### Which thickness of a film with (100) faces gives Al2GaAs2P (Imm2) the ionisation energy we want?

At which thickness of a film with (100) faces does the ionisation energy of Al2GaAs2P (Imm2) reach 5.552 eV, within 0.010 eV? I answer this with PBEsol calculations in Quantum ESPRESSO 7.5. I can only run the calculations at 4, 5.9, 7.9 and 9.9 Å, so the answer must be picked from these settings.

At 7.9 Å, the first result is 5.327 eV.

This is too low, and one run does not tell me which way to go. So I make a second run at 4 Å, which gives 5.553 eV.

This meets the target of 5.552 eV within the tolerance, and the search stops.